Goal: find the biaxial strain in the (0001) plane at which the density of FeIr (R-3m) reaches 16.4 g/cm³, within 0.1 g/cm³. We run PBEsol calculations in VASP. The only settings we can calculate are -3, -1.5, 0, +1.5 and +3 %.

We start at +3 % and get 15.4 g/cm³. We know that stretching a crystal usually lowers its density. With the value too low, the next setting is +1.5 %, and it returns 15.7 g/cm³. From the last two runs a straight line gives roughly −2.0 %. We take −1.5 % as the nearest setting. Result: 16.5 g/cm³. This meets the target of 16.4 g/cm³, so no further runs are needed.

Here are the runs from this entry, in the order they ran.

```
strain (%)  density (g/cm³)
3                      15.4
1.5                    15.7
−1.5                   16.5
```